## Biaxial strain in the (001) plane as a means to set the maximum zone-centre phonon frequency without LO shift of TaAl3 (I4/mmm)

This search seeks the biaxial strain in the (001) plane at which the maximum zone-centre phonon frequency without LO shift of TaAl3 (I4/mmm) equals 383.42 cm⁻¹ within 2.00 cm⁻¹, computed with r2SCAN in the unnamed plane-wave code. The accessible settings are restricted to -1, 0, +1 and +2 %.

The first run, at 0 %, gives 368.20 cm⁻¹. The result lies below the target. To find the direction, we calculate at +2 % and obtain 339.94 cm⁻¹. The linear estimate is about -1.1 %. Its nearest available setting, -1 %, returns 383.10 cm⁻¹. This is within tolerance, and the search ends.